**Searching crystals that contain chromium for a chosen formation energy**

Which of 11 crystals that contain chromium has a formation energy of -2.70 eV/atom, within 0.09 eV/atom? To answer this, we calculate the formation energy with PBEsol in VASP 6.6.1, one candidate at a time. Each candidate's mean atomic mass is known in advance. The values are as follows.

| candidate | structure | mean atomic mass (u) |
|---|---|---|
| YCrO3 | Pnma | 38 |
| CrNiO4 | Cmcm | 29 |
| CrMoN2 | P6_3/mmc | 44 |
| Cr2S3 | R-3 | 40 |
| ZnCr4FeS8 | F-43m | 42 |
| CrFeCo6Si8 | R3 | 43 |
| VCrF6 | R-3 | 27 |
| Sr2TiCrO6 | Fm-3m | 37 |
| NbCr4N5 | Immm | 37 |
| TaCrN2 | Cm | 65 |
| HfTiCrN3 | I4mm | 53 |

Earlier results for crystals that contain chromium show that those with a higher mean atomic mass mostly have a higher formation energy, and this guides the choice of candidates. The first candidate is TaCrN2, with a formation energy of -0.63 eV/atom. This is too high, so a crystal with a lower mean atomic mass comes next: CrFeCo6Si8, with 43 u. It gives -0.63 eV/atom. This is above the target. A lower mean atomic mass should help. VCrF6 has a mean atomic mass of 27 u, and its result is -2.73 eV/atom. With this result the search ends: this crystal is the one that was looked for.